Finding a wanted volume per atom within crystals of space group Cmmm

The aim was to find which of 10 crystals of space group Cmmm had a volume per atom of 12.55 Å³, within 0.50 Å³. The volume per atom was calculated for one candidate at a time with PBE in VASP 6.6.1. Known values of the mean atomic mass for the candidates were as follows.

\begin{tabular}{lr}
\hline
candidate & mean atomic mass (u) \\
\hline
InSbTe2O2 & 87.3 \\
NaLiTa2O6 & 48.8 \\
TiGeO4 & 30.7 \\
LiNiF4 & 23.6 \\
ScTl4AgH8 & 69.9 \\
ZnCdF4 & 42.3 \\
TiSiO4 & 23.3 \\
La2MnSn4 & 115.4 \\
MgFeF4 & 26.0 \\
TaCrS2O2 & 54.8 \\
\hline
\end{tabular}

Earlier data on crystals of space group Cmmm linked a higher mean atomic mass with a larger volume per atom in most cases. This relation, limited to crystals of space group Cmmm, directed the search.

First, ScTl4AgH8 was calculated. Its volume per atom came out as 17.37 Å³. Above target, so the search moved to a lower mean atomic mass: NaLiTa2O6 (48.8 u) gave 11.94 Å³. A linear estimate from the last two results placed the target near a mean atomic mass of 51.2 u. The closest candidate left was TaCrS2O2, at 54.8 u, which gave 14.56 Å³. Across three runs, the closest result was 11.94 Å³, obtained for NaLiTa2O6. The search rule and these results indicated that the wanted crystal should have a mean atomic mass between 48.8 u and 54.8 u. None of the untried candidates fell between these values, so the search ended without a match.